NbSn3S8 (P-3m1): which pressure gave the maximum zone-centre phonon frequency without LO shift we were after

What we set out to find was the pressure that brought the maximum zone-centre phonon frequency without LO shift of NbSn3S8 (P-3m1) to 342.2 cm⁻¹ within 0.4 cm⁻¹, using r2SCAN+D3(BJ) calculations in the unnamed code. Only the settings 0, 0.5, 1 and 2 GPa are admissible for the calculations.

To begin with we ran at 2 GPa, and the result was 350.4 cm⁻¹.

That first run, at the outermost setting, gave a value that was too high. Nothing lay past it, so we went the other way to 1 GPa, and the result was 346.4 cm⁻¹.

A straight line through the last two runs reached the target at about −0.05 GPa. The nearest setting available was 0 GPa, and it gave 342.2 cm⁻¹.

That landed within the tolerance, which ended the search.